This entry records a search over shear strain between [1-100] and [0001] for Mn2Sb2Te5 (P-3m1). The target is a mean nearest-neighbour distance of 2.88 Å, within 0.01 Å, and each run is a rev-vdW-DF2 calculation in VASP 6.6.1. The available runs cover 0, +1.5, +3 and +4.5 % and nothing in between.

Starting at 0 %, I obtain 2.93 Å. My first run used a setting at one end of the available range, and the value came out too high. That left only the settings on one side. I ran +1.5 % next, and it gave 2.91 Å. Since the last step fell short, I continue to +3 % and get 2.90 Å. The value moved toward the target but not enough, so I try +4.5 %, further along. It gives 2.88 Å. That is within the tolerance, so I ended the search here after four runs.